**Screening crystals of space group Pm-3m by Debye temperature**

Which of 14 crystals of space group Pm-3m has a Debye temperature of 297.94 K, within 20.00 K? To answer this, PBE calculations in Quantum ESPRESSO 7.5 were run for one candidate at a time.

Values of mean nearest-neighbour distance for all candidates were available from earlier calculations and are tabulated below.

| candidate | mean nearest-neighbour distance (Å) |
|---|---|
| Rb8SeS3 | 3.41 |
| Na4H3Cl | 2.61 |
| Li4H3Cl | 2.26 |
| YGa3N4 | 2.25 |
| CaMg3O4 | 2.22 |
| Sc4SN3 | 2.35 |
| Ca3PI3 | 3.10 |
| Pb4SeS3 | 3.03 |
| As | 2.73 |
| Sr4SeS3 | 3.06 |
| Y3PbC | 2.66 |
| K4IF3 | 3.10 |
| CdPb3F8 | 2.47 |
| Mg3CdO4 | 2.22 |

Earlier results for crystals of space group Pm-3m showed that those with a larger mean nearest-neighbour distance mostly had a lower Debye temperature. This trend guided the choice of candidates. The search began with Li4H3Cl, which gave 708.02 K. The result lay above the target. The next candidate, Sr4SeS3, had a larger mean nearest-neighbour distance (3.06 Å) and gave 306.93 K. This was the crystal sought, and the search for 297.94 K ended after two runs.